At what pressure does the mean nearest-neighbour distance of Al2Co4Si3Ge (Cm) come to 2.273 Å, within 0.003 Å? To find out, calculations were run with PET-OMat-S in UPET 0.3.1. Calculations are available only at the settings 0, 5, 10 and 15 GPa.

At 0 GPa, the first calculation yields 2.319 Å. At this stage the value was too high. It is known that pressure usually brings the atoms closer together. The search therefore turned to 10 GPa, and the result was 2.281 Å. Since the previous step was in the right direction but too short, the search goes further, to 15 GPa, where the result is 2.264 Å. Although the target of 2.273 Å lies between the results for 10 GPa and 15 GPa, which are adjacent settings, neither result is within the tolerance. Of the two, 10 GPa comes closest, giving 2.281 Å. Interpolating linearly between them, the target would be reached at about 12.4 GPa.